### Searching films that contain titanium for a target density of states near the Fermi level

Which of 11 films that contain titanium has a density of states near the Fermi level of 0.559 states/eV per atom, within 0.040 states/eV per atom? To find out, I calculated the density of states near the Fermi level with PBEsol in GPAW for one candidate after another.

Here are the candidates with their mean nearest-neighbour distance, as found in earlier calculations:

```
candidate	crystal structure	film	mean nearest-neighbour distance (Å)
TiAg(0001)	–	9 Å, Ag at the surface	2.783
TiNb(100)	Cmmm	6.4 Å	2.732
TiAl2Cu(110)	P4/mmm	8.1 Å	2.584
Ti3Be2Ga(10-10)	P-3m1	7.3 Å	2.455
Ti2Ge2BiSb(100)	–	7 Å, Bi at the surface	2.691
HfTi2(11-20)	P-6m2	9.3 Å	2.738
ZrTiSi4(001)	C2/m	14.4 Å	2.501
TiSi2(100)	Fddd	6.0 Å	2.481
Ti3MoN2(010)	Imm2	6.2 Å	2.001
TiPtSi2(100)	Pmn2_1	8.0 Å	2.499
Ti3In(0001)	P6_3/mmc	7.1 Å	2.849
```

Earlier results show that, among films that contain titanium, a larger mean nearest-neighbour distance mostly goes with a higher density of states near the Fermi level. This guided which candidate I tried next. First I calculated ZrTiSi4(001) and got 0.253 states/eV per atom. Too low. I picked TiAl2Cu(110) next, with a larger mean nearest-neighbour distance of 2.584 Å, and obtained 0.582 states/eV per atom. The value is close enough to 0.559 states/eV per atom, so this crystal is the one I wanted, found after two runs.